## Identifying a candidate with the required band gap among crystals that contain tantalum

Which of 11 crystals that contain tantalum has a band gap of 2.4 eV, within 0.2 eV? To answer this, candidates are calculated one after another using HSE06 in the unnamed code. Structural relaxation was carried out separately, with PBEsol, before the present calculations were run. The candidates, with their previously known mean atomic masses, are these:

| candidate | structure | mean atomic mass (u) |
|---|---|---|
| Cs2TaNbO6 | P4/mmm | 64 |
| Ca2LaTaO6 | Pmm2 | 50 |
| TaNbRuN3 | Amm2 | 69 |
| MgTa2SiO8 | P2 | 45 |
| ScTaO4 | P2/c | 48 |
| Ta3W2N5 | P-6m2 | 98 |
| TaAlO4 | C2/m | 45 |
| YTaO4 | Pmma | 56 |
| TiTa3N4 | P-6m2 | 81 |
| K3Ta2NbSe9 | P4/mmm | 86 |
| TaNbO5 | Pm | 51 |

Previous results show a tendency, within crystals that contain tantalum, for a higher mean atomic mass to go with a smaller band gap. This informs the order in which candidates are examined.

A first calculation, for MgTa2SiO8, returns 5.0 eV.

The result lies above the target. The next choice, Cs2TaNbO6, has a higher mean atomic mass of 64 u and gives 2.5 eV.

This meets the target of 2.4 eV to within tolerance, and the search among the crystals ends.